Using PBE in VASP 6.6.1, we searched among 15 crystals of four elements for one whose effective electron mass is 0.68 mₑ, allowing a deviation of 0.04 mₑ, and calculated the candidates one by one.

For each of the candidates, the band gap is available from previous calculations, as shown below.

<table>
<tr><th>candidate</th><th>band gap (eV)</th></tr>
<tr><td>RbInSiO4 (P6_3)</td><td>2.79</td></tr>
<tr><td>ZrSi3Ge2N8 (Pm)</td><td>2.30</td></tr>
<tr><td>MgTi2CdO6 (R3)</td><td>3.14</td></tr>
<tr><td>ZnPb3Se3S (R3m)</td><td>0.94</td></tr>
<tr><td>Hg2Pb2Se3S (Pm)</td><td>0.40</td></tr>
<tr><td>NaCuH2Se2 (Pccm)</td><td>1.12</td></tr>
<tr><td>Sr2MgTeO6 (Fm-3m)</td><td>2.24</td></tr>
<tr><td>Ba3Ti2SnO9 (Pmm2)</td><td>1.93</td></tr>
<tr><td>Zn4AlInO7 (P6_3/mmc)</td><td>1.21</td></tr>
<tr><td>AlGaSbP (I2_12_12_1)</td><td>0.42</td></tr>
<tr><td>KAgSnF6 (F-43m)</td><td>1.67</td></tr>
<tr><td>CsSnPbF5 (Fmmm)</td><td>3.35</td></tr>
<tr><td>Mg4Te2SeS (P4mm)</td><td>0.97</td></tr>
<tr><td>KNaLi2Se2 (P4mm)</td><td>2.14</td></tr>
<tr><td>CsLaNF (R3m)</td><td>1.50</td></tr>
</table>

Earlier results for crystals of four elements show that those with a larger band gap mostly also have a larger effective electron mass, and this was used to guide the choice of candidates.

Our starting point was Ba3Ti2SnO9, for which the calculation gave 1.05 mₑ.

This is too high, so we turned next to a crystal with a smaller band gap, namely CsLaNF, whose band gap is 1.50 eV. It gave 0.70 mₑ.

With this result the sought crystal had been found, and no further candidates were examined.